### Adjusting biaxial strain in the (001) plane to reach a target minimum direct gap in V2ZnO6 (C2/m)

Using PBEsol in GPAW 26.7.0, runs on V2ZnO6 (C2/m) are made at several values of biaxial strain in the (001) plane until the minimum direct gap comes to 2.36 eV, within 0.01 eV. No settings other than -2.4, -1.6, -0.8 and 0 % could be computed in this series.

The initial run at 0 % returned 2.22 eV.

Since the first run already sat at the end of the range and fell short of the target, the only settings left to test are on the opposite side. Setting -1.6 % was taken next and gave 2.32 eV.

A linear estimate from the last two results places the target near -2.24 %. The run at -2.4 %, the closest setting available, gave 2.36 eV.

This result falls within the accepted tolerance around the target of 2.36 eV. No further setting was tested.